We look for the biaxial strain in the (001) plane that brings the volume per atom of In4Sn (C2/m) to 27.281 Å³, with a tolerance of 0.020 Å³. Each run uses PBE in VASP 6.6.1. Only the settings -1.5, -0.75, 0, +0.75 and +1.5 % are available for runs.

The first run, at −1.5 %, gives 27.231 Å³.

So far the result is too low. We know that stretching a crystal usually gives it more volume. This tells us which side to search, and the next run uses −0.75 %, which gives 27.280 Å³.

With this result the search is complete.